Finding the biaxial strain in the (001) plane that gives HfSiSnO6 (P2) the in-plane stress I want

To find the biaxial strain in the (001) plane at which HfSiSnO6 (P2) has an in-plane stress of 0.8 GPa (within 0.2 GPa), I ran a series of PBE calculations with VASP 6.6.1. The choice is restricted to -2, -1, +1 and +2 %, since those are the only settings at which runs can be made.

Starting at -1 %, the calculation yields -0.8 GPa. At this point the result is too low. We know that more stretching needs more tensile stress, so the search moves to +2 %, and that run gives 1.8 GPa.

Drawing a straight line through the two most recent points puts the target near +0.8 %, so the next run is at +1 %, the closest setting available, and it yields 0.9 GPa. That meets the target within the tolerance, so we can stop here.